Which of the films with (010) faces that contain molybdenum has the surface energy we want

Among 9 films with (010) faces that contain molybdenum, which one has a surface energy of 3.1 J/m², within 0.1 J/m²? We calculate the surface energy one candidate at a time with PET-OMAD-S in UPET. Here is the mean nearest-neighbour distance for each candidate, taken from earlier calculations:

```
candidate	crystal structure	film	mean nearest-neighbour distance (Å)
W2MoSi5Ge(010)	Cm	6.8 Å	2.550
WMoSi3Ge(010)	Amm2	9.1 Å	2.544
TaWMo(010)	Fmm2	11.3 Å	2.705
VMo3(010)	Cmmm	6.6 Å	2.610
WMoO4(010)	Cmmm	10.5 Å	1.944
Ti3MoN2(010)	Imm2	4.1 Å	1.986
Ti2TaMo3(010)	Cmmm	6.9 Å	2.659
W4Mo(010)	Fmmm	6.8 Å	2.674
W3MoSi8(010)	Cmmm	11.8 Å	2.553
```

We lean on earlier results for films with (010) faces that contain molybdenum here, which show that those with a larger mean nearest-neighbour distance mostly also have a higher surface energy.

The first calculation is for Ti3MoN2(010), and the result is 1.9 J/m². We're below the target, so we pick W2MoSi5Ge(010), whose mean nearest-neighbour distance of 2.550 Å is larger. That gives 2.1 J/m². Since that is too low, TaWMo(010), with a larger mean nearest-neighbour distance of 2.705 Å, is next. Result: 3.0 J/m². That settles it: this crystal is the one we were looking for.